The 13 candidates are crystals of space group P4_2/mnm, and the aim is a mean nearest-neighbour distance of 2.1696 Å within 0.0300 Å. Calculations use r2SCAN in the unnamed code, one candidate per run.

The mean atomic mass of each candidate is already known and is listed below.

| candidate | mean atomic mass (u) |
|---|---|
| MgTe | 76.0 |
| MgS | 28.2 |
| TiSe2 | 68.6 |
| MoO2 | 42.6 |
| GeO2 | 34.9 |
| V2WO6 | 42.4 |
| MgSb2O6 | 40.4 |
| Ga2MoO6 | 36.8 |
| CdO | 64.2 |
| Ga3Fe | 66.3 |
| BeO | 12.5 |
| FeF2 | 31.3 |
| AlSb | 74.4 |

Previous results for crystals of space group P4_2/mnm indicate that a higher mean atomic mass mostly comes with a larger mean nearest-neighbour distance. Candidates were chosen with this in mind. For BeO, taken first, the mean nearest-neighbour distance is 1.6145 Å. Since the last value falls short of the target, a candidate with a higher mean atomic mass is chosen. V2WO6 (42.4 u) gives 1.9360 Å. A linear estimate from the last two results places the target near a mean atomic mass of 64.1 u. The closest remaining candidate, CdO at 64.2 u, gives 2.1635 Å. The target is met by CdO, at 2.1635 Å. The search ends after three runs.